Task: among 12 films with (001) faces, locate one whose surface energy lies within 0.1 J/m² of 1.6 J/m². Each candidate gets its own LDA calculation in CP2K 2026.2. Earlier calculations give the mean nearest-neighbour distance for each candidate, listed in the table below.

\begin{tabular}{lrrr}
\hline
candidate & crystal structure & film & mean nearest-neighbour distance (Å) \\
\hline
Ni3Sn2Sb2(001) & C2/m & 15.3 Å & 2.53 \\
AlN(001) & rock salt & 6.1 Å & 1.99 \\
In2Ni3Bi2(001) & C2/m & 15.4 Å & 2.57 \\
AlMoB(001) & Cmcm & 7.7 Å & 2.12 \\
MgF2(001) & rutile & 7.7 Å & 1.91 \\
Ni3Sn2Bi2(001) & C2/m & 5.2 Å & 2.51 \\
TiO2(001) & I4\_1/amd & 9.7 Å & 1.91 \\
Ni2Cu3(001) & C2/m & 11.8 Å & 2.40 \\
LaAs2(001) & P2\_1/c & 10.2 Å & 2.66 \\
AlGaO3(001) & C2/m & 11.1 Å & 1.77 \\
CdBiS2Cl(001) & Pnma & 6.3 Å & 2.59 \\
PbS(001) & rock salt & 17.5 Å & 2.73 \\
\hline
\end{tabular}

Earlier results for films with (001) faces show that those with a larger mean nearest-neighbour distance mostly have a lower surface energy. This guides the choice of candidates.

First candidate: MgF2(001). Its surface energy comes out at 1.4 J/m².

Since the value is too low, we try AlGaO3(001), which has a smaller mean nearest-neighbour distance (1.77 Å). Result: 1.6 J/m².

This is the crystal we want, and the search ends.